**Finding the biaxial strain in the (11-20) plane that gives CoCu (WC type) the wanted density**

This memo records a search for the biaxial strain in the (11-20) plane at which CoCu (WC type) reaches a density of 9.304 g/cm³, give or take 0.010 g/cm³. All runs use PBEsol in VASP. My runs are limited to -2.4, -1.6, -0.8 and 0 %.

Starting point: -2.4 %, with a result of 9.532 g/cm³. The value so far is too high. Since stretching a crystal usually lowers its density, I moved to -1.6 %, which gave 9.466 g/cm³. The straight line through the last two results meets the target at about +0.36 %. At 0 %, the closest setting, the result is 9.310 g/cm³. The result is within tolerance of the target, so no further runs are needed. Total: three runs.